Here the question is at what pressure the volume per atom of Sr2ZrNbO6 (P4/mmm) comes to 13.1 Å³ within 0.1 Å³, and it is answered by PBEsol calculations run in VASP. At 0, 5, 10 and 15 GPa, and at no other setting, runs could be performed.

A value of 13.5 Å³ is obtained in the first run, at 0 GPa. Because pressure lowers the volume per atom, a result that is too high points to 10 GPa as the next setting. That run gives 12.9 Å³.

From a straight line through the two most recent results, the target should be met at roughly 6.7 GPa. At 5 GPa, the nearest available setting, the result is 13.2 Å³. That is close enough to 13.1 Å³, and the search concludes after three runs.